## Which of the crystals that contain gallium has the wanted elastic constant C13

We look for a crystal with an elastic constant C13 of 34.2 GPa within 3.0 GPa among 14 crystals that contain gallium. Each candidate gets its own PET-MAD-S 1.6 calculation in UPET.

The table below lists the volume per atom for each candidate, taken from earlier calculations.

| candidate | structure | volume per atom (Å³) |
|---|---|---|
| LiGa2 | P6/mmm | 16.7 |
| YAl2GaN4 | P-42m | 12.4 |
| Ti12GaIn2Sn | P-6m2 | 17.5 |
| Al4Ga4Sb7As | R3m | 28.4 |
| Al2Ga3InP3N3 | P31m | 15.8 |
| GaAg2BS4 | I-4 | 18.8 |
| GaAlN2 | P3m1 | 10.9 |
| AlGa2InSb4 | P3m1 | 30.5 |
| Al2GaAs2N | P3m1 | 18.5 |
| GaB4N5 | R3m | 6.9 |
| Ga2CS | R-3m | 13.1 |
| AlGa2In3As3N3 | P3m1 | 18.9 |
| AlGa2Sb3 | P3m1 | 29.1 |
| GaBAsN | R3m | 12.7 |

To choose candidates, we use a trend from earlier results: among crystals that contain gallium, a larger volume per atom mostly comes with a lower elastic constant C13.

The first candidate is GaAg2BS4, and its elastic constant C13 comes out as 61.6 GPa. That is too high, so we take a crystal with a larger volume per atom: Al4Ga4Sb7As, with 28.4 Å³. It gives 27.2 GPa. Too low, so we turn to a smaller volume per atom and pick AlGa2In3As3N3 (18.9 Å³). The result is 55.5 GPa. We now compare the remaining candidates with the range that the search rule and the results define: a volume per atom between 18.9 Å³ and 28.4 Å³. None of them lies inside it, and the search closes here. The nearest value so far is 27.2 GPa, for Al4Ga4Sb7As.